**Locating the pressure that yields a desired volume per atom for ScAl3 (Cu3Au type)**

Using UPET 0.3.1 with PET-MAD-S 1.6, we search for the pressure that brings the volume per atom of ScAl3 (Cu3Au type) to 16.371 Å³ within 0.080 Å³. Runs can be carried out only at 0, 2.5, 5 and 10 GPa, with no intermediate settings.

A first calculation at 0 GPa returns 17.205 Å³. 2.5 GPa is chosen next because the value is too high and pressure lowers the volume per atom. This run gives 16.732 Å³.

A straight line through the last two runs reaches the target at about 4.4 GPa. The nearest available setting, 5 GPa, gives 16.343 Å³. The result is close enough to the target of 16.371 Å³, so no further runs are needed.